Among 9 films with (11-20) faces that contain germanium, one with an ionisation energy of 5.397 eV is sought. The tolerance is 0.040 eV. Candidates are calculated one after another with HSE06 in VASP. These calculations start from structures relaxed with PBE. Previous calculations provide the band gap of all candidates. The table below lists them.

| candidate | crystal structure | film | band gap (eV) |
|---|---|---|---|
| GeSn2Te2Se(11-20) | P3m1 | 8.7 Å | 1.1 |
| Mg2GeSe3(11-20) | P-3m1 | 7.9 Å | 1.9 |
| SiGeSn3C3(11-20) | R3m | 3.6 Å | 0.5 |
| GeSnTeSe(11-20) | R3m | 19.1 Å | 0.8 |
| SiGe5(11-20) | P3m1 | 4.0 Å, H-capped | 2.6 |
| Si3GeSn2(11-20) | P3m1 | 4.2 Å, H-capped | 2.7 |
| Ge2SnTe2Se(11-20) | P3m1 | 8.5 Å | 1.1 |
| NaGeN(11-20) | P6_3mc | 9.3 Å | 1.6 |
| SiGe(11-20) | P-3m1 | 5.9 Å, H-capped | 2.6 |

For films with (11-20) faces that contain germanium, earlier results link band gap and ionisation energy. A higher value of one mostly comes with a higher value of the other. The choice of candidates follows this. Si3GeSn2(11-20) is calculated first. It gives 5.483 eV. Too high a value calls for a smaller band gap. The next candidate is SiGe5(11-20), at 2.6 eV. The result is 5.423 eV. This value is close enough to the target. No further crystal is checked.